Searching crystals that contain gadolinium for a target net spin moment per atom

Among 14 crystals that contain gadolinium, one with a net spin moment per atom of 1.74 μB (tolerance 0.06 μB) is sought. Each candidate is calculated in turn with PBE in VASP. Known mean nearest-neighbour distances of the candidates, from earlier calculations:

```
candidate,structure,mean nearest-neighbour distance (Å)
Gd2Se2S,P-6m2,2.80
GdAlO3,C2/m,1.99
GdHf2Ge2,I4/mmm,2.77
NaGdO2,I4_1/amd,2.34
GdMn2Ge2,I4/mmm,2.56
GdInAu,P-62m,2.97
GdAlHg,P6_3/mmc,2.90
GdHgPb,P6_3/mmc,3.17
GdB5C,P4mm,1.78
GdCo4B4,P4_2/nmc,2.01
GdCuSb,P6_3/mmc,2.77
LaGdH6,R-3m,2.29
GdInPb,P6_3/mmc,3.22
GdCuSn,P6_3mc,2.80
```

Earlier results for crystals that contain gadolinium show that those with a larger mean nearest-neighbour distance mostly have a larger net spin moment per atom. This guides the choice.

The first run, for GdAlHg, gives 2.45 μB.

Above the target, so a smaller mean nearest-neighbour distance is needed: NaGdO2, at 2.34 Å, gives 1.75 μB.

This matches 1.74 μB within the tolerance, so this crystal is the one looked for.